Goal: find the biaxial strain in the (001) plane at which the density of HfGa6Fe6 (Immm) reaches 9.20 g/cm³, within 0.03 g/cm³. Calculations with LDA in VASP 6.6.1 are used to answer this. Runs can be done at -1.5, 0, +1.5 and +3 % only.

Run 1, at 0 %, comes out at 9.38 g/cm³. With the value too high and the fact that stretching a crystal usually lowers its density, +3 % is the next setting to run. It yields 9.00 g/cm³. Drawing a straight line through the two latest results puts the target at about +1.4 %, so +1.5 % is used as the nearest available setting. Result: 9.19 g/cm³. That is within tolerance, so the search stops here.